At what biaxial strain in its plane does MoS2 (single layer) reach a film height of 3.14 Å, to within 0.01 Å? To find out, we run PBE calculations in SIESTA at several settings. Only the following settings are available for runs: 0, +1.5, +3 and +4.5 %.

At +3 %, the first calculation comes out at 3.09 Å. Since the result falls short and a single run shows no direction, we check 0 % as well. There the value is 3.15 Å.

Since the value is within the tolerance, the workflow stops at this point. An interpolation between the calculated points puts exactly 3.14 Å at around +0.50 %.